Matching a wanted effective hole mass within crystals of space group P1

This search looks for a crystal with an effective hole mass of 1.07 mₑ, within 0.06 mₑ, among 8 crystals of space group P1. Each candidate in turn gets a PBEsol calculation in CP2K. A relaxation with r2SCAN precedes these calculations and supplies the crystal structures. Earlier calculations give the band gap of each candidate, as listed below.

| candidate | band gap (eV) |
|---|---|
| Rb2Au2I3Cl3 | 0.374 |
| CdHg5S6 | 1.190 |
| Rb2Au2ICl5 | 0.551 |
| CdHg5Te6 | 0.553 |
| CdHg5Se6 | 0.759 |
| Zr3HfO8 | 3.838 |
| TaNb5O15 | 2.618 |
| Zn4TeSe2S | 0.639 |

For crystals of space group P1, earlier results indicate that the band gap and the effective hole mass mostly rise together. The search therefore picks candidates by their band gap.

A calculation on CdHg5S6 opens the search and returns 1.39 mₑ. The result lies above the target. We move to a smaller band gap and take Zn4TeSe2S (0.639 eV), which yields 0.23 mₑ. The last two results suggest, by a linear estimate, a band gap of about 1.038 eV, so the next candidate is CdHg5Se6 (0.759 eV). Its result is 1.10 mₑ. With this result, the crystal matches the target, and the search finishes.